## Biaxial strain in the (001) plane as a control parameter for the mean nearest-neighbour distance of BaSn2PbO6 (Amm2)

The target is a mean nearest-neighbour distance of 2.1822 Å for BaSn2PbO6 (Amm2), with an accepted deviation of 0.0010 Å. The required biaxial strain in the (001) plane is found from a series of PBE calculations in Quantum ESPRESSO 7.5. Only the settings -1.6, -0.8, 0, +0.8 and +1.6 % are available for runs.

At 0 %, a value of 2.1869 Å is obtained in the first run.
Because stretching a crystal usually moves its atoms apart and the current value is too high, -1.6 % is chosen for the next run. It yields 2.1743 Å.
A straight line through the last two runs reaches the target at about -0.60 %. The nearest available setting, -0.8 %, is used next and gives 2.1818 Å.
This is within the tolerance around the target of 2.1822 Å, and the search is ended after three runs.